Out of 10 crystals of space group Amm2 that contain tin, which one has a band gap of 0.40 eV, to within 0.07 eV? I calculated the candidates one by one with PBE in SIESTA.

Earlier calculations give the formation energy for every candidate, listed below.

| candidate | formation energy (eV/atom) |
|---|---|
| Au4SnPbP4 | -0.077 |
| Si14GeSn | 0.042 |
| KScSn2O6 | -1.855 |
| Si2Ge3Sn2C | 0.360 |
| Ge4Sn3Pb | 0.082 |
| GeSnPb14 | 0.247 |
| Ba3ZrTiSnO9 | -2.960 |
| Ba2TiSnO6 | -2.696 |
| BaSn2PbO6 | -1.708 |
| Al13Co2Sn | 0.038 |

Among crystals of space group Amm2 that contain tin, the earlier results show a trend: a higher formation energy mostly comes with a smaller band gap. This tells us where to look. The first candidate, KScSn2O6, gives 0.71 eV. This is too high. Going to a higher formation energy leads to BaSn2PbO6, at -1.708 eV/atom, which gives 0.46 eV. With this result the crystal counts as a match for 0.40 eV, and no further candidates need to be checked.